Which of 15 crystals of space group P-43m had a shear modulus of 238.4 GPa, to within 9.0 GPa, was determined by calculating one candidate at a time with PBEsol in Quantum ESPRESSO.

The following table gives the volume per atom of the candidates, as found in earlier calculations.

| candidate | volume per atom (Å³) |
|---|---|
| Si3SnC4 | 11.55 |
| Si3P4 | 18.16 |
| Cu4ICl3 | 20.23 |
| ZnBe3Se4 | 18.20 |
| SiGe7 | 22.39 |
| B4SbAs3 | 14.67 |
| ZnHg3Te4 | 32.94 |
| Ga3BP4 | 17.64 |
| Mg4Ag4Sb3As | 21.92 |
| Si3C5 | 9.11 |
| AlB3P4 | 13.67 |
| B4AsN3 | 7.68 |
| B4PN3 | 7.27 |
| SiSn3C4 | 14.31 |
| GaIn3P4 | 23.91 |

Among crystals of space group P-43m, a larger volume per atom had mostly gone with a lower shear modulus in earlier results, and the candidates were chosen accordingly.

The first candidate was ZnHg3Te4, with a shear modulus of 15.4 GPa.

This was too low, so a crystal with a smaller volume per atom came next: B4SbAs3, with 14.67 Å³. It gave 113.5 GPa.

The value lay below the target. B4PN3, with a smaller volume per atom of 7.27 Å³, was calculated next and gave 266.7 GPa.

From the last two results, a straight line gave a volume per atom of roughly 8.64 Å³ for the target. Si3C5, with 9.11 Å³, was nearest among those left and gave 219.5 GPa.

A straight line through the last two results put the target at a volume per atom of about 8.37 Å³. Of the remaining candidates, B4AsN3 (7.68 Å³) came nearest and gave 236.3 GPa.

With this result, the crystal that had been sought was found after five runs.